# Target density for ZnO2 (Pa-3) and the biaxial strain in the (001) plane that gets there

Runs with AM05 in SIESTA are used to pin down the biaxial strain in the (001) plane at which the density of ZnO2 (Pa-3) equals 5.479 g/cm³, to within 0.010 g/cm³. Worth bearing in mind that runs are limited to 0, +1, +2 and +3 %.

A first calculation at +2 % comes out at 5.448 g/cm³. Because stretching a crystal usually lowers its density, and the current value is too low, 0 % is the setting to try next. It gives 5.570 g/cm³.

The target lies between the results at 0 % and +2 %, so the next run is at +1 %, between the two. It gives 5.508 g/cm³. Neither +1 % nor +2 % is close enough, although 5.479 g/cm³ lies between their results and no setting exists in between. The nearer of the two is +1 %, at 5.508 g/cm³. A linear estimate gives roughly +1.5 % for the target.